**Search among crystals that contain scandium for a given band gap**

This search looks for a band gap of 0.627 eV, within 0.080 eV, among 11 crystals that contain scandium. Each candidate is calculated in turn, using r2SCAN+D3(BJ) in the unnamed plane-wave code. The table lists the formation energy of each candidate from earlier calculations.

```
candidate         formation energy (eV/atom)
ScGaIn2O6 (R3)                        -2.405
ScInS3 (P3m1)                         -1.371
YSc2InN4 (P2/m)                       -1.601
ScInSe3 (P3m1)                        -1.144
Sc4GaN5 (R-3m)                        -1.857
Sc2ZnSiO6 (I4/m)                      -2.903
Sc4S3O3 (P2/m)                        -2.747
ScInTe3 (P3m1)                        -0.721
ScAuO2 (R-3m)                         -2.454
ScB5N6 (P3m1)                         -0.836
ScAlTe3 (P3m1)                        -0.735
```

In earlier results for crystals that contain scandium, the formation energy and the band gap mostly move in opposite directions. A higher formation energy points to a smaller band gap. This guides the search.

1. We start with YSc2InN4. It gives 1.186 eV.
2. Above the target, so we move to a higher formation energy. ScInSe3 has -1.144 eV/atom and gives 1.362 eV.
3. The result for ScInSe3 moved away from the target, against the rule of thumb. So formation energy is not all that counts. The search goes on. To bring the value down, a crystal with a higher formation energy is needed. ScInTe3, with -0.721 eV/atom, gives 0.578 eV.

The search is complete. This is the crystal it was looking for.